# Finding a crystal with a chosen transverse speed of sound among crystals that contain oxygen

Consider 11 crystals that contain oxygen. Using SevenNet-0 in SevenNet 0.13.0, we calculate the transverse speed of sound candidate by candidate until one reaches 2.158 km/s within 0.100 km/s. The mean atomic mass is already known for every candidate and is listed in the table below.

| candidate | mean atomic mass (u) |
|---|---|
| Hf2SiGeO8 (P2/m) | 48.8 |
| MgIn2O4 (spinel) | 45.4 |
| Li2Ga2S3O (Pc) | 33.2 |
| LiZr2BiO6 (R3) | 49.4 |
| Mg2TiSiO6 (R3) | 22.1 |
| ScInO3 (cubic perovskite) | 41.6 |
| Y3NbO7 (Cmmm) | 42.9 |
| AlGa3O6 (R3) | 33.2 |
| HfZn4SiO8 (I-4) | 42.6 |
| SrCaTi2O6 (P4/mmm) | 31.9 |
| MgZnCd4O6 (Cm) | 52.9 |

Earlier results for crystals that contain oxygen show that mean atomic mass and transverse speed of sound mostly move in opposite directions, so that a higher mean atomic mass tends to go with a smaller value of transverse speed of sound. We use this to guide the choice among the candidates.

We start with AlGa3O6, for which the calculation gives 3.881 km/s. Since the result is too high, we choose LiZr2BiO6, whose mean atomic mass of 49.4 u is higher. The calculation gives 2.691 km/s. We are above the target and therefore move to a higher mean atomic mass. For MgZnCd4O6, at 52.9 u, we find 2.058 km/s. The result meets the condition, so this is the crystal sought, found after three runs.